For MoGe2 (I4/mmm), the biaxial strain in the (001) plane is sought at which the volume per atom equals 15.060 Å³ within 0.020 Å³. The search uses PBEsol as implemented in GPAW. Runs may be carried out at -1, -0.5, 0, +0.5 and +1 %, and at no other settings.

Starting at +0.5 % yields 14.948 Å³.
The value so far is too low. Since stretching a crystal usually gives it more volume, the next setting lies on the side this indicates, and +1 % gives 15.063 Å³.
This run, at +1 %, gives 15.063 Å³, which is close enough to 15.060 Å³. The search took two runs.